The task is to find, among 13 crystals of four elements, one with an effective electron mass of 0.435 mₑ within 0.030 mₑ. Each candidate is calculated in turn with revTPSS in VASP 6.6.1. From earlier calculations, the candidates have the band gaps shown in the table.

| candidate | structure | band gap (eV) |
|---|---|---|
| Y3AlInN5 | R3m | 0.98 |
| MgGaInO4 | R3m | 2.06 |
| Li2TaNbO6 | R-3 | 2.76 |
| LaLuAl2O6 | Imm2 | 4.36 |
| MgZn2Hg2S5 | Imm2 | 1.14 |
| LaYAl2O6 | I-42m | 3.61 |
| Sr2LaNbO6 | I4/m | 3.03 |
| YAlGaN3 | Imm2 | 1.45 |
| BaHfAl2O6 | I-42m | 3.38 |
| Al2Ga2InAs5 | Cm | 0.96 |
| Sr2NbBiO6 | I4/m | 1.97 |
| HfSi2GeO8 | Pmmm | 1.80 |
| Li2NbBiO6 | Fm-3m | 0.94 |

Guide for the choice: in earlier results for crystals of four elements, the effective electron mass is mostly larger where the band gap is larger.

For BaHfAl2O6, the first candidate, the calculation gives 1.653 mₑ. Since the value is too high, the search moves to a smaller band gap. The choice is Li2NbBiO6 (0.94 eV), which gives 0.260 mₑ. By a linear estimate from the last two results, the target lies at a band gap near 1.25 eV. Closest among the rest is MgZn2Hg2S5, at 1.14 eV, which gives 0.143 mₑ. The rule of thumb fails for MgZn2Hg2S5, whose result moved away from the target. Since band gap does not settle it alone, the search goes on. To bring the value up, Sr2NbBiO6 is taken next, since its band gap is larger (1.97 eV). The result is 0.595 mₑ. The straight line through the last two points meets the target at a band gap near 1.68 eV. The candidate closest to this is HfSi2GeO8 (1.80 eV): 0.442 mₑ. This is the crystal that was looked for, so the search ends here.